The task here is to find the pressure at which Mg2Cd4Se3S3 (P3m1) has a band gap of 0.93 eV, allowing 0.01 eV either way. The calculations use LDA in GPAW. Before these calculations, I relaxed the crystal structures with r2SCAN. I can only run the calculation at the following settings: 0, 2, 4, 6 and 8 GPa.

I begin at 0 GPa, which gives 0.80 eV. My first run used a setting at the end of the range, and its value came out too low. Only settings on one side remain, so I try 4 GPa next, which gives 0.93 eV. This result lies within the tolerance of the target value, so no further run is needed.